Sought: the share of P replaced by Sb at which the bulk modulus of GaB3P4 (P-43m) reaches 122 GPa, within 2 GPa. This is answered by calculations with MACE-MPA-0 in MACE 0.3.16. The available settings are limited to 0, 25, 75 and 100 %.

First, 25 % is tried, giving 109 GPa.
This is too low. With one run, the direction is not yet known, so a second run is made at 75 %, giving 97 GPa.
Since the last step led away from the target, the search turns back. At 0 %, the result is 121 GPa.
This result lies within the tolerance, so no further runs are needed. Total: three runs.